### Share of S replaced by P required for a target lattice parameter a of CdPb4SeS4 (Cm)

Target: a lattice parameter a of 13.8831 Å for CdPb4SeS4 (Cm), within 0.0030 Å, set by share of S replaced by P. Runs use PET-MAD-S 1.6 in UPET. Calculations are available only at 0, 8.33, 12.5 and 25 %.

The first run, at 8.33 %, gives 13.8914 Å. Since the result is too high and the direction is not yet known, a second run at 0 % follows, giving 13.9175 Å. A linear estimate from the last two runs puts the target near 11.0 %. The closest setting available is 12.5 %, which gives 13.8845 Å. With 13.8845 Å at 12.5 %, the target is reached after three runs.

The runs above are tabulated in the order made.

| share replaced (%) | a (Å) |
|---|---|
| 8.33 | 13.8914 |
| 0 | 13.9175 |
| 12.5 | 13.8845 |